For HfN (rock salt), we look for the strain along [110] under uniaxial stress that brings the Fermi velocity to 11.216 ×10⁵ m/s, within 0.001 ×10⁵ m/s. Each run uses PBE in SIESTA. Before these calculations, we relax the crystal structures with a different method, PBEsol. The runs are limited to -0.8, 0, +0.8 and +1.6 %, and nothing in between.

We begin with 0 %, which gives 11.213 ×10⁵ m/s.

We're below the target, but with a single run we can't tell which direction helps. So we run at -0.8 % and get 11.216 ×10⁵ m/s.

This one lands close enough to 11.216 ×10⁵ m/s, inside the tolerance, and the search ends.